# Target in-plane stress of Ti4NiP (P4/mcc): scan over biaxial strain in the (100) plane

The aim was to find the biaxial strain in the (100) plane at which the in-plane stress of Ti4NiP (P4/mcc) reached 1.61 GPa, within 0.30 GPa. This was answered with PBEsol calculations in VASP 6.6.1. Runs were possible only at the following settings: -1.5, -0.75, +0.75 and +1.5 %.

A first run at +1.5 % gave 2.96 GPa. So far the value had been too high. It is known that more stretching needs more tensile stress. On that basis -0.75 % was chosen next, and it gave -1.60 GPa.

A straight line through the last two runs reached the target at about +0.83 %. The nearest setting available, +0.75 %, gave 1.49 GPa. With this the target was reached within the tolerance. The search took three runs in total.

The runs were made in the following order.

| strain (%) | in-plane stress (GPa) |
|---|---|
| 1.5 | 2.96 |
| -0.75 | -1.60 |
| 0.75 | 1.49 |